# Tuning the mean nearest-neighbour distance of VC (WC type) by thickness of a film with (11-20) faces

Problem: find the thickness of a film with (11-20) faces for which the mean nearest-neighbour distance of VC (WC type) equals 2.0314 Å within a tolerance of 0.0020 Å. Calculations use MACE-MPA-0 in MACE. Consider only 5.6, 7, 8.4 and 9.8 Å, since runs at any other setting are not possible here.

Start with 9.8 Å. The result is 2.0487 Å. The first value is too high, and it was obtained at an end of the range. Only one direction is left. Setting 7 Å gives 2.0312 Å. The value is accepted. In total, two runs were made.